The question here is which of 12 crystals that contain scandium has a shear modulus of 127.75 GPa, within 5.00 GPa. The shear modulus is calculated one candidate at a time with PET-OMAD-S+D3(BJ) in UPET.

Earlier calculations provide the volume per atom for every candidate, as summarised below.

| candidate | structure | volume per atom (Å³) |
|---|---|---|
| YSc6N7 | R-3m | 11.3 |
| ScGaN2 | R-3m | 10.1 |
| YSc2AlN4 | Cmme | 11.2 |
| Sc2Al3GaN6 | Amm2 | 9.3 |
| Sc2AlInN4 | P3m1 | 13.2 |
| Sc3In2N5 | R-3m | 11.4 |
| Y2ScGaN4 | R3m | 11.9 |
| YSc2AlN4 | Cmmm | 11.0 |
| ScAl2GaN4 | P-42m | 11.4 |
| Sc2AlGaN4 | Cm | 9.9 |
| ScIn2N3 | Cmc2_1 | 14.7 |
| Y2ScAlN4 | Cm | 12.0 |

Among crystals that contain scandium, a larger volume per atom has mostly gone together with a lower shear modulus in earlier results. The search uses this as a guide.

1. For Y2ScGaN4, the first crystal calculated, the result is 88.82 GPa.
2. Since the value is too low, the next candidate is YSc2AlN4 (Cmmm), with a smaller volume per atom of 11.0 Å³. Its result is 137.01 GPa.
3. Following a straight line through the last two results, the target should lie near a volume per atom of 11.2 Å³. The closest remaining candidate, YSc2AlN4 (Cmme) at 11.2 Å³, gives 152.85 GPa.
4. For YSc2AlN4 (Cmme) the value moved the wrong way, which shows that the volume per atom is not the only factor. The search continues from here. To bring the value down, we go to a larger volume per atom. The candidate Sc3In2N5, at 11.4 Å³, gives 130.18 GPa.

This crystal is the one sought, and the search ends with four runs in total.